At which share of Ge replaced by C does the density of GeSn (zinc blende) reach 5.53 g/cm³, within 0.06 g/cm³? Calculations with PBEsol in the unnamed code answer this. Runs can be made at 0, 25, 50, 75 and 100 % only.

The first run is made at 25 %. The result is 5.86 g/cm³.

This is too high. One run does not show which way to go. A second run is made at 75 %. It gives 6.48 g/cm³.

The step went the wrong way. At 0 %, on the other side, the value is 5.55 g/cm³.

The result lies within the tolerance. No further runs were needed.